The task is to find, among 12 crystals that contain cadmium, a crystal whose mean nearest-neighbour distance is 2.544 Å to within 0.020 Å. Each candidate is calculated separately using VASP with PBEsol. Here is the mean atomic mass of every candidate, known in advance.

```
candidate	mean atomic mass (u)
CrCdTeSe (R3m)	93
Mg2ZnCdO4 (P4mm)	36
Cd3PbS4 (R3m)	84
BeCd3O4 (I-42m)	51
Mg2Zn2CdTe5 (Pm)	93
MgZn4CdTe6 (C2)	97
Zn2CdHg5Se4S4 (Amm2)	106
Be4CdTe5 (I-4m2)	79
Cd2HgS3 (I-4m2)	87
CdHg3Te4 (Cm)	153
CdSnAs2 (I-42d)	95
Cd5TeSe4 (I-4m2)	101
```

Earlier results for crystals that contain cadmium show that those with a higher mean atomic mass mostly have a larger mean nearest-neighbour distance, and I used this to guide my choice. The first candidate is Be4CdTe5, with a mean nearest-neighbour distance of 2.477 Å. The value is below the target. I therefore chose Cd2HgS3, with its higher mean atomic mass of 87 u, and got 2.530 Å. With this result, I have found the crystal I was looking for, after two runs.